Target: mean nearest-neighbour distance of 1.954 Å for GaN (zinc blende), within 0.001 Å. Setting to vary: strain along [111] under uniaxial stress. Calculations with Tersoff in LAMMPS. The available settings are -1.5, 0, +1.5 and +3 %. Nothing in between can be run.

Initial setting 0 %. Got 1.948 Å.

So far the value is too low. We know that stretching a crystal usually moves its atoms apart. That points to +1.5 %, which gives 1.951 Å.

A line through the last two points hits the target near +3.0 %. Closest option is +3 %. Got 1.954 Å.

That is within the tolerance. We stop here.